Among 11 crystals that contain chlorine, I wanted to find one with a bulk modulus of 53 GPa, allowing 2 GPa. Rather than calculating all of them, I computed the bulk modulus with PET-OMAD-S in UPET 0.3.1 for one candidate after another.

From earlier calculations, the mean nearest-neighbour distance of each candidate is already known. I list these values in the following table.

```
candidate   structure  mean nearest-neighbour distance (Å)
Li4H3Cl         Pm-3m                               2.2452
Mg2CdBiCl3     P4/mmm                               2.7650
K2ICl          P4/mmm                               3.3443
KLaAsCl           R3m                               3.0395
Pb4CCl4        I4/mmm                               2.7912
Cs2HgGeCl6       Amm2                               2.7621
Rb4ICl3         Pm-3m                               3.3974
CsK3Cl4         Pm-3m                               3.2357
Cu4Br3Cl        P-43m                               2.3390
Ca5Br8Cl2        P4/n                               2.8890
Ag5Br2Cl3        Immm                               2.7295
```

In earlier results for crystals that contain chlorine, the mean nearest-neighbour distance and the bulk modulus have mostly moved in opposite directions, a larger mean nearest-neighbour distance going with a lower bulk modulus. I follow this trend in picking the next candidate.

1. For CsK3Cl4, the first candidate, I obtain 18 GPa.
2. This is too low, so I turned to a crystal with a smaller mean nearest-neighbour distance: Cu4Br3Cl, whose mean nearest-neighbour distance is 2.3390 Å. It gives 56 GPa.
3. Since the value exceeds the target, the next candidate should have a larger mean nearest-neighbour distance. I chose Ag5Br2Cl3 (2.7295 Å) and obtained 54 GPa.

The search is over: this is the crystal that meets the target of 53 GPa.